## A target mean nearest-neighbour distance among crystals of two elements

Using PET-MAD-S 1.6 in UPET, we calculate the mean nearest-neighbour distance of 11 crystals of two elements one at a time until one comes to 2.3760 Å, within 0.0300 Å.

As a guide, the following table lists the mean atomic mass of each candidate, which is known beforehand.

| candidate | structure | mean atomic mass (u) |
|---|---|---|
| GaSb | rock salt | 95.74 |
| Ag3As | Pmm2 | 99.63 |
| Ga4Ru3 | C2/m | 83.16 |
| InN | wurtzite | 64.41 |
| HfSn | Pnma | 148.60 |
| CdP4 | P2_1/c | 47.26 |
| Ag3Sb | Pmmn | 111.34 |
| Au3Pt | Cu3Au type | 196.50 |
| Si7Ge9 | Pm | 53.14 |
| LiBi | P4/mmm | 107.96 |
| SiGe3 | Cm | 61.49 |

We choose with a rule drawn from earlier results for crystals of two elements: a higher mean atomic mass mostly means a larger mean nearest-neighbour distance.

1. We calculate Ag3Sb first and obtain 2.9638 Å.
2. The value exceeds the target, so we turn to a crystal with a lower mean atomic mass. For CdP4, at 47.26 u, the result is 2.2736 Å.
3. A straight line through the last two results puts the target at a mean atomic mass of about 56.77 u. Of the candidates left, Si7Ge9 comes nearest (53.14 u), and it gives 2.3891 Å.

The search is therefore over: this crystal meets the requirement.